### Search among crystals that contain scandium for a target bulk modulus

Among 10 crystals that contain scandium, a crystal with a bulk modulus of 150.36 GPa, to within 4.00 GPa, was sought. Candidates were calculated one after another with PBEsol, using Quantum ESPRESSO 7.5. For each candidate, the mean nearest-neighbour distance obtained in earlier calculations is listed in the table that follows.

\begin{tabular}{lrr}
\hline
candidate & structure & mean nearest-neighbour distance (Å) \\
\hline
Sc4Sb3P & Pm-3m & 2.8408 \\
ScGa3 & Cu3Au type & 2.8607 \\
Sc2CdO4 & R3m & 2.0773 \\
Sc4NiPd3Sb4 & P-43m & 2.6598 \\
ScAl2 & cubic Laves & 2.8109 \\
MgSc2O4 & R3m & 2.0134 \\
Sc2Si2O7 & C2/m & 1.7135 \\
Sc4C3 & R-3m & 2.1774 \\
ScAlIr2 & P4/mmm & 2.6736 \\
Y2Sc3N5 & Immm & 2.2719 \\
\hline
\end{tabular}

For crystals that contain scandium, previous results indicated that the mean nearest-neighbour distance and the bulk modulus mostly moved in opposite directions, those with a larger mean nearest-neighbour distance having a lower bulk modulus. This informed the selection.

The first candidate was Sc4Sb3P, whose bulk modulus came out as 78.08 GPa.

The value lay below the target, so the search moved to a smaller mean nearest-neighbour distance. For Sc4C3, with 2.1774 Å, the calculation gave 122.66 GPa.

A straight line through the last two results put the target at a mean nearest-neighbour distance of about 1.7652 Å. Of the candidates left, Sc2Si2O7 came nearest, at 1.7135 Å, and it gave 167.70 GPa.

A linear estimate based on the last two results gave a mean nearest-neighbour distance of about 1.8921 Å. The candidate MgSc2O4, with 2.0134 Å, was closest and resulted in 150.64 GPa.

The value agreed with the target of 150.36 GPa, so this crystal was taken as the one sought.